We have 13 films that contain platinum. We want one with a net spin moment per atom of 0.722 μB, give or take 0.050 μB. Each candidate is calculated separately with LDA in VASP. First, the known values. Earlier calculations give each candidate's density of states near the Fermi level, as listed here.

```
candidate         crystal structure                     film  DOS within 0.2 eV of the Fermi level (states/eV per atom)
Co2Pt3Ir(11-20)                   –   8 Å, Ir at the surface                                                        1.5
NiPt(11-20)                    R-3m                    9.3 Å                                                        1.7
Mn5Ga3Pt2(110)                    –   9 Å, Pt at the surface                                                        0.7
CoPt(11-20)                    R-3m                    6.6 Å                                                        1.4
Co2NiPt3(11-20)                   –   8 Å, Ni at the surface                                                        1.5
Ni2Pt(100)                   I4/mmm                    5.3 Å                                                        2.0
FeCo2Pt(010)                   C2/m                    7.7 Å                                                        1.3
Fe2Co3Pt(110)                     –  12 Å, Pt at the surface                                                        1.0
Fe2CoNi2Pt(100)                   –  12 Å, Pt at the surface                                                        1.3
Ni6Pt(100)                     C2/m                    9.9 Å                                                        1.8
Fe3CoNiPt(11-20)               P3m1                    7.9 Å                                                        1.1
FeCo2Pt3(11-20)                   –   8 Å, Fe at the surface                                                        1.3
FeNi2Pt(110)                   Pmmm                    4.1 Å                                                        1.1
```

Earlier results give us a hint for films that contain platinum. Those with a higher density of states near the Fermi level mostly have a smaller net spin moment per atom. We let this guide the choice.

Take Fe2Co3Pt(110) first. It gives 1.711 μB. Too high. We move to NiPt(11-20), whose density of states near the Fermi level is higher at 1.7 states/eV per atom. That gives 0.487 μB. Too low. We move to Co2Pt3Ir(11-20), whose density of states near the Fermi level is lower at 1.5 states/eV per atom. That gives 0.741 μB. This is close enough to 0.722 μB. So this crystal is the one we wanted.